Finding a crystal with a wanted elastic constant C12 among crystals that contain chlorine

Using PBE in the unnamed code, we will calculate the elastic constant C12 of 13 crystals that contain chlorine one by one until we find one at 37.00 GPa, allowing a deviation of 1.00 GPa. The table below collects the volume per atom for all candidates, known from earlier calculations.

```
candidate	structure	volume per atom (Å³)
NaCuCl2	P3m1	24.3
Cs2HfCl6	Fm-3m	34.6
K2WCl6	Fm-3m	27.8
Rb2ClF	P4/mbm	29.0
Ag2Cl	CdI2 type	20.0
Cs2WCl6	Fm-3m	32.8
BaClF	P4/nmm	24.0
Rb2PtBr3Cl3	R3m	32.4
LiCuCl2	P3m1	20.4
La2AsClF2	P4mm	20.7
SrCaNCl	R3m	21.3
RbNiCl3	P6_3/mmc	26.2
Cs4TiGeCl12	R-3m	33.1
```

Earlier results for crystals that contain chlorine show that those with a larger volume per atom mostly have a lower elastic constant C12. We can use this to guide the choice. To start, we calculate NaCuCl2 and obtain 23.42 GPa. This is too low, so a crystal with a smaller volume per atom is taken next: Ag2Cl, with 20.0 Å³. It gives 36.31 GPa. This is the crystal we were looking for, so the search is finished.